## A worked search: matching a target minimum direct gap among crystals that contain arsenic

Our question: among 12 crystals that contain arsenic, which one has a minimum direct gap of 1.11 eV, to within 0.05 eV? Each candidate is calculated separately with PBEsol in GPAW. The geometry of each crystal comes from an earlier relaxation with PBE, a separate method.

We already have the mean atomic mass for all the candidates, as listed here.

<table>
<tr><th>candidate</th><th>structure</th><th>mean atomic mass (u)</th></tr>
<tr><td>AlInAsP</td><td>P-4m2</td><td>61.92</td></tr>
<tr><td>Li2CeAs2</td><td>P-3m1</td><td>60.77</td></tr>
<tr><td>Ca2Li2SbAs</td><td>P4mm</td><td>48.45</td></tr>
<tr><td>Ga7InAs3P5</td><td>Cm</td><td>61.41</td></tr>
<tr><td>AlGa5As6</td><td>Cm</td><td>68.76</td></tr>
<tr><td>KLaAl2As2</td><td>Pm</td><td>63.64</td></tr>
<tr><td>Al8GaInAs10</td><td>Cm</td><td>57.48</td></tr>
<tr><td>Al5Sb2As2P</td><td>Imm2</td><td>55.92</td></tr>
<tr><td>Cs3As5O9</td><td>P31m</td><td>53.96</td></tr>
<tr><td>Al3SbAsP</td><td>P3m1</td><td>51.43</td></tr>
<tr><td>Al7InAs3P5</td><td>Cm</td><td>42.71</td></tr>
<tr><td>Al3SbAs2</td><td>P3m1</td><td>58.76</td></tr>
</table>

For crystals that contain arsenic, earlier results suggest that a higher mean atomic mass usually goes with a smaller minimum direct gap. This helps us decide which candidate to try.

1. We start with Al3SbAs2. The calculation gives 0.53 eV.
2. Too low. The next candidate should have a lower mean atomic mass, so we take Cs3As5O9, at 53.96 u, and get 3.14 eV.
3. If the mean atomic mass and the result were linked by a straight line, the target would sit at about 57.69 u. We choose Al8GaInAs10, whose mean atomic mass of 57.48 u is closest, and get 1.14 eV.

The search ends with Al8GaInAs10, at 1.14 eV. That meets the target, and it needed three runs.